### Biaxial strain in the (0001) plane as a control on the phonon-limited electron mobility at 300 K normal to the strained plane of SrGaSiH (P3m1)

This section traces a search for the biaxial strain in the (0001) plane at which the phonon-limited electron mobility at 300 K normal to the strained plane of SrGaSiH (P3m1) equals 91.75 cm²/(V s), within 3.00 cm²/(V s), based on PBEsol calculations performed in Quantum ESPRESSO 7.5. For the mobility, the bands were fitted to HSE06 in VASP, and the electron–phonon couplings come from a GGA in Quantum ESPRESSO. No settings other than 0, +1.2, +2.4 and +3.6 % were considered in the runs.

At 0 %, the initial run returns 103.90 cm²/(V s).

A value that is too high at the very end of the range leaves only one direction open. The search accordingly moves to +2.4 %, where the result is 72.01 cm²/(V s).

From a linear estimate based on the last two runs, the target should lie near +0.9 %. A run at the nearest available setting, +1.2 %, gives 93.24 cm²/(V s).

The value falls within the tolerance, and the search stops here, having used three runs.

The runs discussed so far are gathered below, arranged in the sequence in which they were performed.

```
strain (%)  phonon-limited electron mobility at 300 K normal to the strained plane (cm²/(V s))
0                                                                                       103.90
2.4                                                                                      72.01
1.2                                                                                      93.24
```